Search for the biaxial strain in the (0001) plane that gives MoS2 (P6_3/mmc) the wanted band gap

Here the question is at what biaxial strain in the (0001) plane the band gap of MoS2 (P6_3/mmc) comes to 1.213 eV within 0.006 eV, and it is answered by G0W0@LDA calculations run in ABINIT. Structural relaxation had been carried out separately with PBE+D3(BJ), prior to the calculations reported here. Only the settings -1, 0, +1 and +2 % were accessible in the calculations.

The search begins at 0 %, where the result is 1.240 eV. To see which way to move from a value that is too high, the setting is changed to +2 %, where the result is 1.145 eV.

Next, +1 % is chosen as the available setting nearest to +0.6 %, where a straight line through the last two results meets the target. It gives 1.216 eV. Since this is within the tolerance, no further runs are needed, and the search is complete after three runs.